Search among crystals of three elements for a given effective hole mass

Question: which of 13 crystals of three elements has an effective hole mass of 0.656 mₑ, within 0.060 mₑ? The effective hole mass is calculated with RPBE in VASP, one candidate at a time. The calculations used structures previously relaxed with PBEsol. For each candidate, the band gap from earlier calculations is as follows.

| candidate | band gap (eV) |
|---|---|
| AlBiO3 (R3c) | 2.974 |
| Hf2Sb2O7 (Fd-3m) | 2.285 |
| CdPbSe2 (R-3m) | 0.409 |
| LiAgCl2 (P4/mmm) | 1.507 |
| Al2AsP (R3m) | 1.456 |
| Ge2SiN4 (P2_1/m) | 2.991 |
| Hf4SeS7 (R3m) | 0.480 |
| BaCa2As2 (Cmc2_1) | 0.722 |
| MgSiN2 (Pna2_1) | 4.200 |
| YAlN2 (P3m1) | 2.059 |
| Tl3AsSe3 (R3m) | 0.410 |
| Zn2HgSe3 (Imm2) | 0.543 |
| Tl3AsS3 (R3m) | 0.860 |

Earlier results for crystals of three elements show that those with a larger band gap mostly have a larger effective hole mass. This guides the choice of candidates.

CdPbSe2 is taken first. Result: 0.421 mₑ.

Too low. Moving to a larger band gap, Tl3AsS3 (0.860 eV) is calculated next and gives 0.398 mₑ.

The rule fails for Tl3AsS3, whose result is further from the target. The band gap is not all that counts. Since the result falls short of the target, the search turns to LiAgCl2, whose band gap is larger, at 1.507 eV. Its result is 0.664 mₑ.

With a deviation from 0.656 mₑ inside the tolerance, this crystal is the one sought.